## Films with (001) faces screened for a target surface energy

There are 11 films with (001) faces to choose from. The aim is a surface energy of 0.443 J/m², within 0.040 J/m². Candidates are calculated one after the other with MACE-MPA-0+D3(BJ) in MACE. Each candidate's mean nearest-neighbour distance is available from earlier calculations. These values appear in the table that follows.

| candidate | crystal structure | film | mean nearest-neighbour distance (Å) |
|---|---|---|---|
| Na4IrO4(001) | I4/m | 4.7 Å | 2.07 |
| TiO2(001) | C2/m | 12.5 Å | 1.86 |
| RbHfAgTe3(001) | P2_1/m | 10.0 Å | 2.93 |
| MgSe(001) | rock salt | 10.9 Å | 2.66 |
| LuVO4(001) | I4_1/a | 5.5 Å | 1.83 |
| RbAuTe(001) | Pmma | 21.6 Å | 2.97 |
| SnSO(001) | P2_13 | 8.6 Å | 2.15 |
| SiGeN2O(001) | P2_1 | 9.6 Å | 1.71 |
| PtSnSe(001) | P2_13 | 12.7 Å | 2.57 |
| Sc2TaNbO8(001) | Immm | 6.8 Å | 1.99 |
| TaInO4(001) | P2/c | 5.2 Å | 1.93 |

The choice is guided by a trend. For films with (001) faces, those with a larger mean nearest-neighbour distance mostly show a lower surface energy.

1. We begin with Na4IrO4(001). The result is 0.754 J/m².
2. Too high. We move to a larger mean nearest-neighbour distance and select PtSnSe(001), with 2.57 Å. There the value is 1.048 J/m².
3. The result for PtSnSe(001) moved away from the target, against the rule of thumb. The mean nearest-neighbour distance is not all that counts. The search continues. Since the value is too high, RbAuTe(001) is chosen for its larger mean nearest-neighbour distance of 2.97 Å. Its result is 0.249 J/m².
4. The last two results define a straight line. It reaches the target at a mean nearest-neighbour distance of about 2.87 Å. Among those left, RbHfAgTe3(001) is closest, at 2.93 Å, and gives 0.426 J/m².

The result matches the target of 0.443 J/m². This crystal is the one sought.